For Co2NiSiGe (P-6m2), the biaxial strain in the (0001) plane giving a mean nearest-neighbour distance of 2.351 Å within 0.002 Å is located with PBE calculations in VASP 6.6.1. Only -3, -1.5, 0, +1.5 and +3 % are supported as settings for new runs.

The first run, at 0 %, gives 2.358 Å. It is known that stretching a crystal usually moves its atoms apart. With the current value too high, -3 % was therefore chosen next, and 2.327 Å was obtained.

A run at -1.5 %, between -3 % and 0 % where the target lies, yields 2.351 Å. This is within the tolerance, and the search ends.